**Screening films that contain oxygen by electron affinity**

To identify, among 12 films that contain oxygen, a crystal with an electron affinity of 4.08 eV to within 0.10 eV, PBE calculations in GPAW are carried out for one candidate after another. The crystal structures had previously been relaxed with PBEsol. The band gap of every candidate is already known from previous calculations. The values are as follows.

```
candidate,crystal structure,film,band gap (eV)
TiWO4(100),Imm2,4.0 Å,0.439
MgSnO2(010),P2_1/m,7.0 Å,1.724
SiO2(001),P4_12_12,7.0 Å,3.832
LiBeBO3(010),P-1,11.9 Å,4.614
ScGa2InO6(100),–,"13 Å, Sc at the surface",2.490
ZrTiO4(100),Pmn2_1,5.8 Å,4.008
GeSnO4(001),P-42_1m,18.3 Å,0.151
Zr3Ge2O10(001),–,"8 Å, Ge at the surface",2.523
AgAsO2(001),C2,12.6 Å,2.264
BaLaYHfO6(001),–,"9 Å, Y at the surface",3.244
AlHO2(001),Pa-3,4.8 Å,4.335
Si2N2O(110),Cmc2_1,9.4 Å,3.712
```

The choice is guided by earlier results for films that contain oxygen, in which the electron affinity is mostly smaller where the band gap is larger. For Si2N2O(110), the first crystal calculated, the electron affinity is 2.78 eV. To raise the result, a candidate with a smaller band gap is needed, and ScGa2InO6(100) (2.490 eV) is calculated next, giving 3.92 eV. Of the candidates not yet calculated, AgAsO2(001), with a band gap of 2.264 eV, lies nearest to the linear estimate of 2.318 eV. It gives 2.79 eV. With AgAsO2(001), the value has moved in the wrong direction, so factors other than the band gap must play a part. The search goes on. The next candidate, TiWO4(100), has a smaller band gap, namely 0.439 eV, since the last result was too low. Its value is 4.08 eV. The result agrees with the target of 4.08 eV to within the tolerance, so this crystal is the one required.